# Finding the biaxial strain in the (001) plane that gives In8Te3Se3S2 (Pm) the wanted volume per atom

To find at which biaxial strain in the (001) plane the volume per atom of In8Te3Se3S2 (Pm) comes to 31.9 Å³, within 0.1 Å³, we ran calculations with r2SCAN+D3(BJ) in VASP. Calculations can be run only at the following settings: -1, 0, +1 and +2 %.

Starting at 0 %, the calculation gives 31.2 Å³.

With the result too low, the choice of the next setting follows from the fact that stretching a crystal usually gives it more volume. Running +2 % gives 31.9 Å³.

That result is close enough to 31.9 Å³, and the search stops.